Goal: a longitudinal speed of sound of 4.56 km/s (tolerance 0.07 km/s) among 12 crystals of space group Imm2 that contain sulfur. Method: PET-OMat-S in UPET, one candidate per run.

Earlier calculations provide the volume per atom for all candidates. I list them here.

| candidate | volume per atom (Å³) |
|---|---|
| Zn3TeSeS | 24.3 |
| BeHg2S3 | 21.9 |
| Zn5TeSeS3 | 22.6 |
| MgCdHg3S5 | 26.0 |
| Hg7SeS6 | 27.5 |
| Cd2HgSe2S | 28.9 |
| Cd3TeSeS | 30.6 |
| Cd5Se4S | 29.1 |
| ZrHfS | 19.9 |
| Hg5TeSe2S2 | 30.4 |
| NaLi5S3 | 16.9 |
| Cu2GeTeS2 | 21.3 |

Among crystals of space group Imm2 that contain sulfur, earlier results indicate that a larger volume per atom usually comes with a lower longitudinal speed of sound. This tells me which candidate to try.

I started with Hg5TeSe2S2 and obtained 2.85 km/s. To bring the value up, I picked BeHg2S3, with a smaller volume per atom (21.9 Å³), and got 3.78 km/s. Since the value falls short of the target, I took NaLi5S3, whose volume per atom is smaller at 16.9 Å³. The result was 6.00 km/s. A straight line through the last two results puts the target at a volume per atom of about 20.1 Å³. Of the remaining candidates, ZrHfS comes nearest (19.9 Å³), and it gave 4.86 km/s. By a linear estimate from the last two results, the target corresponds to a volume per atom near 20.7 Å³. The closest candidate left is Cu2GeTeS2, at 21.3 Å³. It gave 4.52 km/s. That matches the target of 4.56 km/s within the tolerance, so this is the crystal I was after.